The elastic constant C33 of 11 crystals that contain germanium is calculated one by one with PBEsol in GPAW 26.7.0 until one comes to 59.2 GPa within 10.0 GPa.

The following values of volume per atom come from earlier calculations on the candidates.

| candidate | volume per atom (Å³) |
|---|---|
| GeSnSeS (P3m1) | 23.789 |
| SiGe2Sn (P-4m2) | 24.714 |
| Ru4Si3Ge (R3) | 13.226 |
| Si3Ge (P3m1) | 20.742 |
| Ba3Ge2 (P4_32_12) | 33.232 |
| SrPdGe3 (I4mm) | 20.275 |
| WGe (WC type) | 15.635 |
| GePb (wurtzite) | 31.259 |
| Ge3Se2S (P-3m1) | 20.589 |
| ScGeSe2I (I-4m2) | 29.370 |
| GeSn2Te2S (P3m1) | 26.797 |

The candidates are crystals that contain germanium. Earlier results for crystals that contain germanium indicate that a larger volume per atom mostly comes with a lower elastic constant C33, and this guides which candidate is tried.

Starting with SiGe2Sn, the calculated elastic constant C33 is 104.0 GPa. This is too high, so a crystal with a larger volume per atom is next: GeSn2Te2S, with 26.797 Å³. It gives 53.7 GPa. The search stops here, since this crystal meets the target. Total: two runs.